# Finding the share of Ga replaced by Sn that gives Ga2AsP (Cm) the wanted maximum gap near the Fermi level

We want to find the share of Ga replaced by Sn at which Ga2AsP (Cm) has a maximum gap near the Fermi level of 0.74 eV, within 0.04 eV. The runs are done with PBEsol+D3 in GPAW. Before the calculations, all structures were relaxed with a different method, r2SCAN. Keep in mind that calculations are available only at 0, 5.56, 8.33 and 16.67 %, so the answer has to be one of these settings.

At 0 %, the first calculation yields 1.08 eV.

Result of the first run, at an extreme setting: too high. Settings on one side are therefore excluded, and 5.56 % is run next. It gives 0.92 eV.

A straight line through the last two runs reaches the target at about 11.8 %. The nearest available setting is 8.33 %, which gives 0.76 eV.

The target is met within the tolerance, and the search is complete.